The task is to find which of 15 crystals of four elements has a density of 6.16 g/cm³, within 0.10 g/cm³. The density is calculated for one candidate at a time with PBE+D4 in CP2K. To guide the choice, here is the mean atomic mass of every candidate, known before the search.

| candidate | structure | mean atomic mass (u) |
|---|---|---|
| Cu2BiSbTe4 | P2_1/m | 121 |
| AlGa2As2N | I-4m2 | 55 |
| InBiTeO | P4/nmm | 117 |
| Zn3CdHgTe5 | Cm | 115 |
| SrCaSbI | P4/mmm | 94 |
| AlGa3As2P2 | Cm | 56 |
| BaNaIn3P4 | P-43m | 70 |
| Zn2HgSe2S | I-4m2 | 87 |
| In6Sb3AsP2 | Pmm2 | 99 |
| AlGaAg2O4 | Pc | 47 |
| AlGaSbN | R3m | 58 |
| MgZn3CdTe5 | R3m | 97 |
| MgZn2Se2S | I-4m2 | 58 |
| Zn5HgTe4Se2 | P3m1 | 100 |
| LaSbBr2N2 | Pmm2 | 75 |

For crystals of four elements, earlier results suggest that the density is mostly higher when the mean atomic mass is higher. The choice of candidates follows this trend. For the first candidate, In6Sb3AsP2, the calculation gives 5.35 g/cm³. That is too low, so the next candidate has a higher mean atomic mass: InBiTeO, with 117 u. It gives 8.05 g/cm³. The linear estimate from the last two results is a mean atomic mass of about 104 u. We take Zn5HgTe4Se2, the nearest candidate left with 100 u, and obtain 5.99 g/cm³. The result is below the target. We move to a crystal with a higher mean atomic mass, Zn3CdHgTe5 at 115 u, and obtain 6.14 g/cm³. This crystal therefore meets the target of 6.16 g/cm³, and the search is complete after four runs.